**Which value of the pressure gives MoO2 (P4_2/mnm) the required volume per atom**

Let us find the pressure at which MoO2 (P4_2/mnm) reaches a volume per atom of 11.500 Å³, to within 0.020 Å³. We try settings one at a time, calculating each with UPET at the PET-OMat-S level. Keep in mind that results can be obtained for 0, 3, 6 and 9 GPa only, so those are the settings we can check.

Run one is at 0 GPa and yields 11.983 Å³. The current value is too high, and pressure lowers the volume per atom. Both together point to 3 GPa as the next setting. Running it gives 11.814 Å³. Using a linear estimate through the last two points gives about 8.6 GPa. The nearest setting is 9 GPa, and there the value is 11.509 Å³. We are within the tolerance now, and the search stops.

The table below lists every run described above, in the order in which it was made.

```
pressure (GPa)  volume per atom (Å³)
0                             11.983
3                             11.814
9                             11.509
```